The task is to bring the minimum direct gap of Al2O3 (R-3) to 8.98 eV, within 0.04 eV, by changing the biaxial strain in the (0001) plane. Each run is a G0W0@PBE calculation in VASP. We did not relax the structures again. They had been relaxed with PBE before. We can only run the calculation at -4.5, -3, -1.5 and 0 %. No other settings are available.

We start at 0 %. The result is 8.34 eV. The first run already sat at an end of the range and came out too low. So the search can only move in one direction. We try -1.5 % next. It gives 8.67 eV. By a straight line through the last two runs, the target lies near -2.9 %. The nearest setting is -3 %. It yields 8.96 eV. It is within the tolerance. So three runs were enough to reach the target.